Which of 10 crystals that contain nitrogen has an effective hole mass of 1.552 mₑ, within 0.090 mₑ? We calculate the effective hole mass with PBEsol in VASP, one candidate at a time. The table lists the band gap for each candidate. These values come from earlier calculations.

```
candidate,structure,band gap (eV)
ScGaAsN,P3m1,0.45
Zr3Si3N8,C2,1.51
Sc2AlGaN4,I-4,2.70
Sc4AlGa3N8,P3m1,2.33
TiGeN2O,Cm,2.09
Y2InN3,Pmmm,0.50
Cd4Si2GeSnN8,P1,1.06
AlB4N5,R3m,2.57
Y7GaN8,P-6m2,0.96
Ga4InN5,I-4,1.15
```

We use a trend from earlier results. In crystals that contain nitrogen, the effective hole mass is mostly larger when the band gap is larger.

The first candidate is Y2InN3. Its effective hole mass comes out at 0.306 mₑ. Below the target. Next candidate: Zr3Si3N8, with a larger band gap of 1.51 eV. Result: 1.399 mₑ. Since the result is too low, we choose a crystal with a larger band gap. This is TiGeN2O, at 2.09 eV. Its result is 1.584 mₑ. That matches the target. The search stops here.